### Worked solution: matching the lattice parameter b of WTe2 (single layer) by choice of share of Te replaced by Se

Question: for which share of Te replaced by Se is the lattice parameter b of WTe2 (single layer) equal to 5.8197 Å, within 0.0200 Å? I settle it with calculations at the LDA level in Quantum ESPRESSO. The settings available to me are 0, 37.5, 50, 87.5 and 100 %, and nothing in between.

My first calculation is at 37.5 %, and the result is 6.0934 Å. Since the result is too high and a single run shows no direction, I add a run at 50 %. It yields 6.0875 Å. Since the last step helped but did not reach the target, I go further, to 87.5 %. The result is 5.9057 Å. The last step went the right way but not far enough, so I go on to 100 %. It gives 5.8325 Å. That is close enough to the target of 5.8197 Å, and I stop.